The aim is a volume per atom of 24.530 Å³ for In2Cu2Se3S (C2), with a tolerance of 0.200 Å³. The required share of Se replaced by Te is located by a series of PBE calculations in VASP. The settings considered here are restricted to 0, 33.3, 66.7 and 100 %.

A first calculation at 100 % gives 28.665 Å³. Since the result at the outermost setting already exceeded the target, only settings on one side were left. The calculation was then repeated with 66.7 %, which gave 27.202 Å³. A straight line through the last two runs reaches the target at about 6 %. The nearest available setting, 0 %, gives 24.511 Å³. With this value, the target of 24.530 Å³ is met within the tolerance, so the search was ended after three runs.